Among 9 films that contain tungsten, the target is a density of states near the Fermi level of 1.10 states/eV per atom to within 0.02 states/eV per atom. Calculations use PBE in GPAW 26.7.0 and treat one candidate at a time.

The table below lists the mean nearest-neighbour distance of every candidate, taken from earlier calculations.

```json
[
  {"candidate": "WGe2(001)", "crystal structure": "I4/mmm", "film": "16.6 Å", "mean nearest-neighbour distance (Å)": 2.6994},
  {"candidate": "WMo(100)", "crystal structure": "–", "film": "8 Å, Mo at the surface", "mean nearest-neighbour distance (Å)": 2.6627},
  {"candidate": "Nb3W(110)", "crystal structure": "Fm-3m", "film": "6.9 Å", "mean nearest-neighbour distance (Å)": 2.7804},
  {"candidate": "TaW(010)", "crystal structure": "Cmmm", "film": "13.9 Å", "mean nearest-neighbour distance (Å)": 2.7618},
  {"candidate": "Pt2W5Si5Ge3(110)", "crystal structure": "–", "film": "12 Å, Pt at the surface", "mean nearest-neighbour distance (Å)": 2.6106},
  {"candidate": "NbW(010)", "crystal structure": "Cmme", "film": "6.9 Å", "mean nearest-neighbour distance (Å)": 2.7521},
  {"candidate": "W3Si5Ge(010)", "crystal structure": "Fmm2", "film": "13.8 Å", "mean nearest-neighbour distance (Å)": 2.5576},
  {"candidate": "TiTa4WC6(010)", "crystal structure": "C2/m", "film": "4.7 Å", "mean nearest-neighbour distance (Å)": 2.1644},
  {"candidate": "WSi2(110)", "crystal structure": "I4/mmm", "film": "6.9 Å", "mean nearest-neighbour distance (Å)": 2.5418}
]
```

The search draws on a trend seen earlier for films that contain tungsten: a larger mean nearest-neighbour distance mostly comes with a higher density of states near the Fermi level.

Candidate 1, WGe2(001), yields 0.65 states/eV per atom. That is too low, so a crystal with a larger mean nearest-neighbour distance comes next: Nb3W(110), with a mean nearest-neighbour distance of 2.7804 Å. It gives 1.15 states/eV per atom. Linear estimate from the last two results: a mean nearest-neighbour distance of about 2.7723 Å. Nearest remaining candidate: TaW(010) (2.7618 Å). Result: 0.86 states/eV per atom. No untried candidate has a mean nearest-neighbour distance between 2.7618 Å and 2.7804 Å, the range that the results and the search rule point to. The search therefore ends without a result after three runs. The closest computed value was Nb3W(110)'s, 1.15 states/eV per atom.